A search among crystals of three elements for a prescribed band gap

Which of 13 crystals of three elements has a band gap of 5.36 eV, within 0.20 eV? The candidates are calculated one by one with GLLB-SC in GPAW 26.7.0. All values refer to crystal structures that had been relaxed with PBE+D3(BJ) in an earlier step. The following table gives the mean atomic mass of every candidate, which is known in advance.

<table>
<tr><th>candidate</th><th>structure</th><th>mean atomic mass (u)</th></tr>
<tr><td>TiBrN</td><td>Pmmn</td><td>47</td></tr>
<tr><td>ZnSnSe2</td><td>R3m</td><td>86</td></tr>
<tr><td>Mo2Se3S</td><td>Pmn2_1</td><td>77</td></tr>
<tr><td>Sn3Se5S</td><td>R3</td><td>87</td></tr>
<tr><td>MgI2O6</td><td>P3</td><td>42</td></tr>
<tr><td>TiBr2F2</td><td>Cmmm</td><td>49</td></tr>
<tr><td>HfSn2S6</td><td>C2/m</td><td>68</td></tr>
<tr><td>MgGeO3</td><td>P4mm</td><td>29</td></tr>
<tr><td>Sb2Te2Se</td><td>Pm</td><td>116</td></tr>
<tr><td>Zr2Br5Cl3</td><td>P1</td><td>69</td></tr>
<tr><td>Ga3Te2Se</td><td>Cm</td><td>91</td></tr>
<tr><td>AlB2N3</td><td>P6_3/mmc</td><td>15</td></tr>
<tr><td>Hf3TiS8</td><td>P-3m1</td><td>70</td></tr>
</table>

For crystals of three elements, earlier results indicate that the band gap is mostly smaller where the mean atomic mass is higher. The choice of the next candidate follows this.

For Ga3Te2Se, the first candidate, the calculated band gap is 1.19 eV. This is too low, so a crystal with a lower mean atomic mass is taken next: MgGeO3, whose mean atomic mass is 29 u. It gives 3.38 eV. Since the value is too low, a candidate with a lower mean atomic mass follows, namely AlB2N3 with 15 u. The calculation gives 5.27 eV. The search is complete, since this crystal meets the target, 5.36 eV.